Among 10 crystals that contain selenium, I searched for the one whose effective hole mass is 0.383 mₑ, with a tolerance of 0.010 mₑ. I calculated the effective hole mass for each candidate in turn using GLLB-SC in GPAW. Before these calculations, I had relaxed the crystal structures with LDA.

I started from earlier calculations of the band gap, which I collected for all candidates in this table:

```
candidate     structure  band gap (eV)
Be3CdSe3S           R3m           4.25
Zn4SeS3            P3m1           3.11
Zn5CdTe3Se3          Cm           1.47
MgZnSe2             R3m           3.10
MgZn3Cd2Se6        P31m           2.31
MgPbSe2            P3m1           2.05
Cd6Hg2Te6SeS        R3m           0.87
Zn2TeSe            P3m1           1.22
ZnCd3Te2Se2        Cmm2           1.38
ZnCd3TeSe2S          Cm           1.55
```

I chose the next candidate based on earlier results for crystals that contain selenium, where a larger band gap usually comes with a larger effective hole mass.

I started with Zn4SeS3, which gave 0.426 mₑ. Because the result was too high, I looked for a smaller band gap and chose MgZn3Cd2Se6 at 2.31 eV. I got 0.382 mₑ. So this is the crystal I was searching for, and I stopped at this point.